The task is to find, among 14 crystals that contain boron, a crystal with a band gap of 2.16 eV within 0.10 eV. We calculate one candidate after another with rev-vdW-DF2, using CP2K. Earlier calculations supply the mean nearest-neighbour distance for all candidates, and I list them here.

| candidate | structure | mean nearest-neighbour distance (Å) |
|---|---|---|
| B2Te5 | I4/m | 2.43 |
| InBPN | P3m1 | 2.09 |
| AlBPN | P-6m2 | 1.83 |
| B4AsN3 | P-43m | 1.70 |
| Al3BN4 | P-43m | 1.75 |
| Al5BN6 | P-62m | 1.70 |
| Al3GaInB3N8 | Pm | 1.73 |
| AlB2N3 | Amm2 | 1.52 |
| AlBP2 | R3m | 2.09 |
| BAs | P6_3/mmc | 1.96 |
| B2PN | R-3m | 1.94 |
| HgSnB2C | Pmn2_1 | 2.02 |
| InBSbN | P3m1 | 1.91 |
| B2AsN | Pmm2 | 1.59 |

Earlier results show a trend for crystals that contain boron. When their mean nearest-neighbour distance is larger, their band gap is mostly smaller, so I let this guide the choice. We start with HgSnB2C, whose band gap comes out at 0.00 eV. The value falls short of the target. We therefore try AlB2N3, which has a smaller mean nearest-neighbour distance of 1.52 Å, and obtain 3.23 eV. With the result above the target, we turn to a larger mean nearest-neighbour distance. The candidate Al3GaInB3N8 has a mean nearest-neighbour distance of 1.73 Å and gives 2.22 eV. This matches 2.16 eV within the tolerance, so the search ends here after three runs.